What thickness of a film with (10-10) faces brings the surface energy of CrPtTe4 (P-3m1) to 0.509 J/m²? We accept anything within 0.010 J/m² and find it with PBEsol calculations in GPAW. Keep in mind that runs are possible only at 3.4, 6.9, 10.3 and 13.7 Å, and at no other setting.

At 6.9 Å, our first calculation comes out at 0.667 J/m². The result is too high, and we need a second point to know which way to move. At 3.4 Å we get 0.504 J/m². Close enough, so no further runs are needed.